The task is to find the pressure at which the Drude plasma energy of Ca (fcc) reaches 3.4 eV, within 0.1 eV. We answer it with PBEsol calculations in VASP 6.6.1. Calculations are available only at 0, 1, 2 and 4 GPa, so the answer has to be chosen from among these settings.

The first run, at 0 GPa, gives 4.1 eV. We started at one end of the available settings, and the value there is too high. Only the settings on the opposite side can help, so the next run uses 1 GPa and yields 3.8 eV. Taking the last two runs as points on a straight line puts the target at roughly 2.3 GPa. Running at 2 GPa, as near to that as the settings allow, gives 3.4 eV. The result agrees with 3.4 eV to within the tolerance, and no further runs are needed.